# Finding the biaxial strain in its plane that gives Ga5In3Se8 (single layer) a chosen film height

This section asks what biaxial strain in its plane brings the film height of Ga5In3Se8 (single layer) to 5.162 Å. A tolerance of 0.009 Å applies, and the calculations use LDA in VASP. The accessible settings are limited to -2, -1, 0, +1 and +2 %.

The search begins at 0 %, which yields 5.258 Å.

This value is too high. One run does not show which way to move, so a second run is made at −2 %. It gives 5.351 Å.

A linear estimate based on the two most recent runs gives about +2.1 %. The nearest setting available is +2 %, and the result there is 5.166 Å.

The target of 5.162 Å is thus met within the tolerance. The search ends after three runs.